**Effect of pressure on the Fermi velocity of Al2FeRu (P4/mmm)**

The pressure is varied until the calculated Fermi velocity of Al2FeRu (P4/mmm) comes within 0.01 ×10⁵ m/s of 3.57 ×10⁵ m/s. All runs use optB86b-vdW in VASP. The structures used here had been relaxed previously with a separate method, PBE. The admissible settings for a run are limited to 0, 2, 4 and 6 GPa.

The initial run is made at 2 GPa and gives 3.48 ×10⁵ m/s.

This value is too low, and a single run does not show which way to go. A second run is therefore made at 4 GPa, giving 3.52 ×10⁵ m/s.

The straight line through the two most recent points crosses the target at about 6.5 GPa. A run at 6 GPa, the nearest available setting, gives 3.56 ×10⁵ m/s.

This result lies within the tolerance, and the search ended.

In order of execution, the runs were as follows.

```
pressure (GPa),mean Fermi velocity (×10⁵ m/s)
2,3.48
4,3.52
6,3.56
```